The task is to find, among 15 crystals that contain vanadium, a crystal whose minimum direct gap is 2.98 eV, allowing a deviation of 0.10 eV. We calculate the candidates one after another with PBEsol in Quantum ESPRESSO 7.5. The table below lists the mean nearest-neighbour distance of each candidate, as known from earlier calculations.

| candidate | mean nearest-neighbour distance (Å) |
|---|---|
| VBO4 (I-4) | 1.5011 |
| V2Zn2O7 (C2/m) | 1.7668 |
| Sr2VAlO6 (Fm-3m) | 2.0400 |
| YVSe4 (I4_1/amd) | 2.3544 |
| Ba3VGa3Si2O14 (P321) | 1.8473 |
| TaVS5 (P2_1/m) | 2.1812 |
| V2GaInO8 (P-1) | 1.8143 |
| VAg3O4 (C2/c) | 1.9000 |
| Ta3VSe10 (Amm2) | 2.3604 |
| Li2TaVO6 (R3) | 1.8559 |
| LiLaV2O7 (I-4m2) | 1.8999 |
| K3VO4 (I-42m) | 2.0570 |
| VTl3Se4 (I-43m) | 2.5927 |
| TaVO5 (P4/nmm) | 1.7385 |
| Na2NbVO6 (Fm-3m) | 2.0407 |

Earlier results for crystals that contain vanadium show that those with a larger mean nearest-neighbour distance mostly have a smaller minimum direct gap. We use this trend to guide our choice. We begin with Na2NbVO6. Its minimum direct gap comes out as 0.57 eV. Since the value is too low, the next candidate should have a smaller mean nearest-neighbour distance. We take VBO4 (1.5011 Å) and find 2.97 eV. This crystal therefore meets the target of 2.98 eV, and the search is complete. It took two runs.